This search asks which of 12 crystals of three elements has a band gap of 2.566 eV, within 0.100 eV. We calculate the band gap with HSE12 in VASP, one candidate at a time. A prior relaxation with r2SCAN provides the crystal structures for these calculations.

The following table gives the known mean atomic mass for all candidates.

```
candidate	mean atomic mass (u)
BaMgC4 (Cmmm)	34.95
HfRuTe (half-Heusler)	135.72
Bi3As5Te6 (Pm)	126.22
BaBe2As2 (I4/mmm)	61.04
NaLi2P (Heusler)	16.96
ZrHf2N2 (R3m)	95.24
SrPd2O6 (P-31m)	44.05
CsMgSb (P4/nmm)	92.99
V2MoO8 (Cmm2)	29.62
YTa3O9 (Pnma)	59.67
TaNbRh6 (P4/mmm)	111.41
LiIrS2 (P-3m1)	65.82
```

In earlier results, crystals of three elements whose mean atomic mass is higher mostly show a band gap that is smaller. The choice of candidates relies on this.

For YTa3O9, the first candidate, the calculation yields 4.692 eV.

Too high, so we choose TaNbRh6, whose mean atomic mass is higher at 111.41 u. Its result is 0.000 eV.

A linear estimate through the last two results gives a mean atomic mass of about 83.11 u for the target. CsMgSb, at 92.99 u, comes closest among those left and yields 1.532 eV.

The result falls short of the target. We pick LiIrS2, with a lower mean atomic mass of 65.82 u, and obtain 2.539 eV.

The result falls within the tolerance of the target, so this crystal is the one sought, found after four runs.